### The biaxial strain in the (001) plane that gives MgO (rock salt) a chosen density

For MgO (rock salt), the density depends on biaxial strain in the (001) plane. The aim is a value of 3.45 g/cm³, within 0.01 g/cm³. The calculations are done with SevenNet-0 in SevenNet 0.13.0. The settings at which a calculation may be performed are restricted to 0, +0.8, +1.6 and +2.4 %.

The search begins at 0 %. There the value is 3.48 g/cm³. So far the result was too high. It is known that stretching a crystal usually lowers its density. That pointed to +0.8 % as the next setting. The run gave 3.44 g/cm³. The value is close enough to the target. No further runs are needed.